## Which of the crystals of two elements has the wanted Young's modulus

Candidates are 11 crystals of two elements. Want Young's modulus at 359.9 GPa, within 6.0 GPa. MEAM in LAMMPS 22 Jul 2025, one at a time. Below is the volume per atom for every candidate, taken from earlier calculations.

\begin{tabular}{lrr}
\hline
candidate & structure & volume per atom (Å³) \\
\hline
Cu5Pt & P2/m & 12.487 \\
Pd4Mo & I4/m & 14.813 \\
SiC & wurtzite & 10.349 \\
Si5C3 & P-43m & 12.809 \\
Cu5Pt & Cmmm & 12.402 \\
Co7Pt & Fm-3m & 12.091 \\
AlCo & CsCl type & 11.685 \\
Ni3Pd & Pmmn & 12.077 \\
Li3Mg & Fm-3m & 20.359 \\
Cr5Co & Cmmm & 11.636 \\
Cu4Pd & I4/m & 11.951 \\
\hline
\end{tabular}

Among crystals of two elements, earlier results link a larger volume per atom to a lower Young's modulus in most cases. The choice follows this. Started with Pd4Mo. Got 162.8 GPa. Too low a result points to a smaller volume per atom, and SiC, at 10.349 Å³, is calculated next, yielding 360.2 GPa. That matches the target of 359.9 GPa. This is the crystal we looked for.